### Which of the crystals that contain oxygen has the wanted density

The target is a density of 3.0 g/cm³, within 0.2 g/cm³. There are 11 crystals that contain oxygen to choose from. Candidates are calculated one by one, using PET-OMat-S in UPET. The table lists the mean atomic mass of each candidate. These values are already known.

| candidate | structure | mean atomic mass (u) |
|---|---|---|
| Ta2VO6 | P4_2/mnm | 56.5 |
| IrMoO4 | Cmmm | 58.7 |
| TiV3O8 | Cm | 27.4 |
| BeO | wurtzite | 12.5 |
| Zr2NbO6 | I4/mmm | 41.3 |
| Na2TaNbO6 | P4/mmm | 41.6 |
| HfSiO4 | C2 | 45.1 |
| HfTiPb2O6 | I4/m | 73.7 |
| MgCdSn2O4 | P3m1 | 54.8 |
| WSeO6 | P2_1 | 44.9 |
| AlCoO3 | R-3 | 26.8 |

Among crystals that contain oxygen, a higher mean atomic mass mostly goes with a higher density. Earlier results show this. We use it to pick the next candidate.

1. The search begins with IrMoO4. The density is 8.5 g/cm³.
2. That is too high. So the next crystal should have a lower mean atomic mass. The choice is BeO, with a mean atomic mass of 12.5 u. It gives 2.9 g/cm³.

The value lies within the tolerance. The crystal we wanted has been found.